Adjustment of the strain along [001] under uniaxial stress for a chosen density of Nb2Co2SiGe (P-4m2)

To find the strain along [001] under uniaxial stress that gives Nb2Co2SiGe (P-4m2) a density of 7.67 g/cm³ within 0.01 g/cm³, I ran a series of PBEsol calculations with VASP 6.6.1. I could run the calculations only at the following settings: -2.4, -1.2, 0, +1.2 and +2.4 %.

At 0 %, the first calculation yielded 7.62 g/cm³. It is known that stretching a crystal usually lowers its density. Because the current value was too low, this pointed to −2.4 % as the next setting, and the run there gave 7.71 g/cm³. From a straight line through the previous two runs, I estimated about −1.3 %. The nearest setting available was −1.2 %, where the value came out as 7.67 g/cm³. The result meets the target of 7.67 g/cm³ within the tolerance, which ended the search after three runs.